Calculations with PBEsol in Quantum ESPRESSO were used to find, among 11 crystals of space group I4mm, one whose density is 6.1 g/cm³, within 0.2 g/cm³. One candidate was calculated at a time. For each candidate, the mean atomic mass, which was known beforehand, is given in the following table.

| candidate | mean atomic mass (u) |
|---|---|
| TiNbPb2O6 | 65.12 |
| HfTiSn2O6 | 55.98 |
| VW2Si3Ge3 | 80.09 |
| BaCuPbO4 | 67.44 |
| LaNiPtSi2 | 89.77 |
| In2Ni3Au | 100.45 |
| HfTiGe2O6 | 46.76 |
| BaZrCuO4 | 50.87 |
| YZnPt | 116.46 |
| Al3CuRu | 49.11 |
| Sr3TiRuO7 | 43.65 |

The candidates were chosen with the help of earlier results for crystals of space group I4mm, in which a higher mean atomic mass mostly goes together with a higher density.

First, VW2Si3Ge3 was calculated, with a result of 9.6 g/cm³. Too high a result was obtained, and the next candidate, Sr3TiRuO7, was picked for its lower mean atomic mass of 43.65 u. Its result is 5.7 g/cm³. By a linear estimate through the last two results, the target lies at a mean atomic mass of about 47.39 u. Among the remaining candidates, HfTiGe2O6 is closest, at 46.76 u, and gave 6.0 g/cm³. The target of 6.1 g/cm³ is met within the tolerance, so this crystal is the one that was sought.